## Screening crystals that contain silicon for a target Debye temperature

We look for a crystal among 9 crystals that contain silicon whose Debye temperature is 916 K, to within 20 K. Each candidate is calculated in turn, using PBE in VASP 6.6.1.

For every candidate, the mean atomic mass is known in advance. It is listed below.

| candidate | structure | mean atomic mass (u) |
|---|---|---|
| LuNbSi2O8 | I-4m2 | 37.67 |
| HfSi3O8 | P2/m | 32.56 |
| YbZrSi2 | Amm2 | 80.11 |
| GeSiC2 | I-42d | 31.18 |
| Ti2Si3C5 | R3m | 24.00 |
| Si3Sn | P3m1 | 50.74 |
| Si5C7 | P1 | 18.71 |
| NiMoSi | half-Heusler | 60.91 |
| ZrSi3O8 | P2/m | 25.29 |

Among crystals that contain silicon, a higher mean atomic mass mostly goes with a lower Debye temperature. The search uses this rule to choose the next candidate.

We start with LuNbSi2O8. The calculation gives 611 K. The target is higher than this result. A candidate with a lower mean atomic mass is therefore chosen. Si5C7, at 18.71 u, gives 1063 K. The target is estimated at a mean atomic mass of about 24.88 u by a straight line through the last two points, and ZrSi3O8, with 25.29 u, is the closest remaining choice. It gives 914 K. This is the crystal that was looked for. No further candidates need to be checked.